The target is a formation energy of −0.95 eV/atom, within 0.03 eV/atom, and the candidates are 9 crystals of space group Cm. Calculations with PBEsol in VASP are run for one of them at a time. Before choosing, we list the volume per atom of each candidate, which earlier calculations have already provided.

| candidate | volume per atom (Å³) |
|---|---|
| Al2Ga5InSb8 | 29.46 |
| Ni7PtSiGe7 | 13.37 |
| ScAl2Ga2InN6 | 12.17 |
| Al3In2Sb2P3 | 25.68 |
| Hf2TaNi2Si3 | 14.40 |
| MgCdCuO3 | 12.91 |
| Al2InAsP2 | 22.76 |
| Si11C | 18.12 |
| Zn6Se5S | 21.87 |

Earlier results for crystals of space group Cm show that those with a larger volume per atom mostly have a higher formation energy, and this guides the choice.

1. For Ni7PtSiGe7, the first candidate, the formation energy is −0.41 eV/atom.
2. Too high. The next candidate, ScAl2Ga2InN6, has a smaller volume per atom of 12.17 Å³ and gives −0.94 eV/atom.

That matches the target of −0.95 eV/atom, so this crystal is the one sought.